# Na2CO3 (C2/m): setting the density by varying the share of Na replaced by Li

A density of 2.169 g/cm³, within 0.002 g/cm³, is targeted for Na2CO3 (C2/m) by varying the share of Na replaced by Li. All runs were made in VASP with PBE. Apart from 0, 25, 50 and 100 %, no settings are accessible to the runs.

The first run, at 50 %, gives 2.172 g/cm³. As the result is too high and the direction is not yet clear from one point, 100 % was tried as well. This gives 2.168 g/cm³. The target of 2.169 g/cm³ is thus met within tolerance, and the search stops here. An interpolation between the calculated points places exactly 2.169 g/cm³ at roughly 87.5 %.